Among 11 crystals of space group R-3m, one with a density of 7.7 g/cm³ ± 0.2 g/cm³ is sought. Each candidate is calculated in turn, using MACE-MPA-0 in MACE.

The table lists the mean atomic mass of each candidate, known beforehand.

```
candidate,mean atomic mass (u)
Mg3ZnSn2O8,36
Cu5Ir,85
Ni2H,39
NaBiS2,74
Hf3Nb2C5,78
In2CO,64
Li4GaIn2Bi,67
Hf2Al3Au,106
ZrSn3S8,59
Ti3Nb2N5,40
Cr7W6,113
```

For crystals of space group R-3m, earlier results indicate that mean atomic masses and densities mostly rise together. Candidates are chosen accordingly.

The first candidate is Cr7W6, with a density of 13.8 g/cm³. Too high. Next is In2CO, with the lower mean atomic mass of 64 u, giving 7.6 g/cm³. This crystal is the one sought. Search complete.